The task is to find, among 14 films that contain gallium, one whose ionisation energy equals 5.95 eV within 0.07 eV. Each candidate is calculated in turn with GPAW at the HSE06@PBE level. The geometries used here had been relaxed with PBEsol.

Earlier calculations have given the band gap for every candidate. These values are collected below.

| candidate | crystal structure | film | band gap (eV) |
|---|---|---|---|
| Al2GaInO6(10-10) | P-3m1 | 8.2 Å | 3.3 |
| AlGa2P2N(100) | Imm2 | 7.2 Å | 1.3 |
| AlGaBP3(010) | Imm2 | 7.2 Å | 1.0 |
| GaP(11-20) | wurtzite | 7.7 Å | 2.4 |
| GaIn3As2P2(010) | Cm | 6.2 Å | 1.0 |
| NaGaTe2(101) | I4/mcm | 13.0 Å | 1.4 |
| Ga3AsP2(100) | Cmc2_1 | 17.5 Å | 1.9 |
| AlGa2As2P(010) | Imm2 | 5.9 Å | 0.9 |
| AlGa2In3As3P3(010) | Cm | 18.3 Å | 1.4 |
| GaIn2P3(11-20) | P3m1 | 8.1 Å | 2.0 |
| Al2Ga2P2NCl3(100) | – | 10 Å, N at the surface | 3.0 |
| AlGa4N5(10-10) | – | 14 Å, Al at the surface | 3.0 |
| NaLiGa2Te4(100) | I-4 | 16.9 Å | 2.3 |
| Ga5Sb4As(100) | I-4 | 19.0 Å | 1.1 |

In earlier results for films that contain gallium, the band gap and the ionisation energy mostly rise together: a larger band gap is accompanied by a higher ionisation energy. The choice of candidates follows this trend.

For Ga3AsP2(100), the first candidate, an ionisation energy of 5.52 eV is calculated. The value falls short of the target. Next, GaP(11-20) is chosen for its larger band gap (2.4 eV), and 5.97 eV is obtained. The search is ended here, since this crystal is the one sought. It was found after two runs.